At what pressure does the density of CoSi2 (fluorite) reach 5.24 g/cm³, within 0.02 g/cm³? Calculations with PBEsol in the unnamed code answer this. Only a limited set of settings is available. It consists of 0, 5, 10, 15 and 20 GPa.

The first run, at 0 GPa, gives 5.10 g/cm³. Our value is too low. Because pressure raises the density, the search moves toward 5 GPa. That run gives 5.23 g/cm³. This is within the tolerance. The search ends.